The question is this. At which biaxial strain in the (001) plane does the density of Al5GaAs2P4 (Cm) reach 3.14 g/cm³, within 0.01 g/cm³? We answer it with calculations using PET-OMAD-S+D3(BJ) in UPET. Runs can only be made at -2, -1, 0, +1 and +2 %.

The first run, at 0 %, gives 3.21 g/cm³.

Here the result is too high. Since stretching a crystal usually lowers its density, we can tell where to look rather than guess. The next run uses +1 %, and it yields 3.17 g/cm³.

From the last two points, a straight line predicts the target at roughly +1.7 %. At +2 %, the nearest available setting, we get 3.14 g/cm³.

We are now within the tolerance, and the search is complete.

Here are all the runs from this text, set out in order. The first row is the first run made.

| strain (%) | density (g/cm³) |
|---|---|
| 0 | 3.21 |
| 1 | 3.17 |
| 2 | 3.14 |